This section searches for the biaxial strain in the (100) plane at which W2MoSi6 (C222) has a strain normal to the plane of 0.40 %, within 0.08 %. The runs use PBEsol in VASP. At present, the runs are limited to -1.6, -0.8, +0.8 and +1.6 %.

First, at −1.6 %: 0.83 %. The value so far is too high. Since a crystal that is stretched in a plane usually gets thinner across it, the next run uses +0.8 %, which gives −0.39 %. The last two runs, joined by a straight line, point to about −0.75 %. The nearest setting available is −0.8 %, and it gives 0.41 %. That result is close enough to 0.40 %, and the search stops after three runs.

In the order in which they were made, the runs described above are as follows.

```
strain (%),normal strain (%)
-1.6,0.83
0.8,-0.39
-0.8,0.41
```